### Locating the pressure at which Ga4Cl7 (R-3m) attains a target lattice parameter a

This search seeks the pressure for which Ga4Cl7 (R-3m) has a lattice parameter a of 6.485 Å, with a tolerance of 0.020 Å. Each run is an r2SCAN calculation performed in VASP. Calculations are available only at the following settings: 0, 2, 4 and 6 GPa.

The search begins at 0 GPa, where the result is 6.930 Å. So far the value is too high. It is known that pressure usually shortens the lattice parameters. The search therefore moves to 4 GPa, and the result is 6.584 Å.

A linear estimate from the two latest runs gives approximately 5.1 GPa. The nearest available setting is 6 GPa, where the result is 6.485 Å. This is within the tolerance around the target, and no further runs are needed. The search required three runs in total.

The complete set of runs, arranged in the order in which they were made, is given in the table below.

| pressure (GPa) | a (Å) |
|---|---|
| 0 | 6.930 |
| 4 | 6.584 |
| 6 | 6.485 |